**Selecting from crystals of space group P3m1 that contain sulfur by elastic constant C11**

Here we search 16 crystals of space group P3m1 that contain sulfur for an elastic constant C11 of 63 GPa within 2 GPa. We run SevenNet-0+D3(BJ) calculations in SevenNet, one candidate after the other.

From earlier calculations we already know the formation energy of every candidate. These values are collected in the following table.

```
candidate    formation energy (eV/atom)
Ga4TeSe2S                       −0.5205
Al4Se3S                         −0.7312
CdHgTeS                         −0.2821
In4Se3S                         −0.5225
ZrTiSe2S2                       −1.3611
Al3Ga5Se6S2                     −0.6518
Ga2In2Se3S                      −0.5365
GaIn3Se3S                       −0.5290
Ga7InSe7S                       −0.5791
Ga4Te2SeS                       −0.4402
TiSnS4                          −0.9460
MgZnCd2S4                       −0.9119
Ga8Se7S                         −0.5934
Al4TeSe2S                       −0.6008
Ga3InS4                         −0.6753
Zn4TeSeS2                       −0.6541
```

For crystals of space group P3m1 that contain sulfur, earlier results give a useful rule: the formation energy and the elastic constant C11 mostly move in opposite directions, so a higher formation energy points to a lower elastic constant C11. We let this guide the search. The first candidate is GaIn3Se3S, and its elastic constant C11 comes out as 72 GPa. To bring the result down, we pick a crystal with a higher formation energy, namely Ga4Te2SeS at −0.4402 eV/atom. The calculation gives 55 GPa. Drawing a straight line through the two latest results, we expect the target at a formation energy of about −0.4820 eV/atom. We take Ga4TeSe2S, at −0.5205 eV/atom, and obtain 64 GPa. This result agrees with 63 GPa within the tolerance, and the search ends with this crystal after three runs.